The search covers 11 crystals that contain potassium and looks for a minimum direct gap of 1.6 eV within 0.1 eV. Each candidate is calculated in turn with WC in FLEUR. All calculations use structures relaxed earlier with PBE. Each candidate is listed with its known mean atomic mass:

```
candidate         structure  mean atomic mass (u)
KNaNbSbO6             F-43m                  37.3
KLaSn2O6             P4/mmm                  51.1
K2SnTe3                Cmce                  96.6
KNaTaNbO6              Pmmm                  43.2
KAg3O2                P-3m1                  65.8
CsKICl                  R3m                  83.6
KBH4                  F-43m                   9.0
CsK3Cl4               Pm-3m                  49.0
KNbO3      cubic perovskite                  36.0
KAs4IO6              P6/mmm                  46.8
K2LiSb                 Cmcm                  51.7
```

For crystals that contain potassium, the minimum direct gap is mostly smaller where the mean atomic mass is higher, according to earlier results. The next candidate is chosen on this basis.

Starting with KNaTaNbO6, the result is 1.8 eV. Too high. A candidate with a higher mean atomic mass is next, KAs4IO6 (46.8 u), which gives 2.8 eV. For KAs4IO6, the result moved the wrong way despite its mean atomic mass, so the rule of thumb is not exact. The search goes on. Next, with a higher mean atomic mass: KAg3O2 (65.8 u), giving 1.4 eV. This is too low, so the next candidate has a lower mean atomic mass: KLaSn2O6, with 51.1 u. It gives 1.6 eV. The search stops here, since this crystal matches 1.6 eV.